Selection from crystals of space group P2/m that contain oxygen by mean nearest-neighbour distance

The mean nearest-neighbour distance is calculated with PBE in CP2K for one candidate at a time, until one of 10 crystals of space group P2/m that contain oxygen gives 1.80 Å within 0.01 Å.

For each candidate, the known mean atomic mass is given in the following table.

```
candidate,mean atomic mass (u)
HfTiRu2O8,46.4
Zr2HfGeO8,46.8
Si3GeO8,23.7
SrZrNbPbO6,57.5
HfGe2SnO8,47.5
TiRu2WO8,46.8
ZrGe3O8,36.4
Nb3WO8,49.2
GaInAg2O4,58.0
GaInCu2O4,47.0
```

Earlier results for crystals of space group P2/m that contain oxygen show that those with a higher mean atomic mass mostly have a larger mean nearest-neighbour distance. This is used to guide the choice of candidates. The first candidate is SrZrNbPbO6, with a mean nearest-neighbour distance of 2.19 Å. This is too high, so a crystal with a lower mean atomic mass is taken next: Si3GeO8, with 23.7 u. It gives 1.81 Å. The crystal sought is thus identified after two runs.